Setting the lattice parameter a of ZnCdTe2 (R3m) by means of pressure

The task is to find the pressure at which the lattice parameter a of ZnCdTe2 (R3m) reaches 4.4611 Å, within 0.0070 Å. Calculations with PET-OMat-S in UPET 0.3.1 answer this. Calculations are available only at 0, 0.5, 1 and 2 GPa.

The search starts at 0 GPa. The result is 4.5215 Å. A result that is too high calls for a change of setting. The change is chosen because pressure usually shortens the lattice parameters. 0.5 GPa is taken next. It yields 4.5006 Å. A straight line through the last two runs reaches the target at about 1.44 GPa. The nearest available setting is 1 GPa. It gives 4.4809 Å. Further in the same direction lies 2 GPa. The run there gives 4.4458 Å. 1 GPa and 2 GPa are neighbouring settings. The target of 4.4611 Å lies between their results. Neither result is within the tolerance. The closer one is 2 GPa, with 4.4458 Å. A straight line between the two results reaches the target at about 1.56 GPa.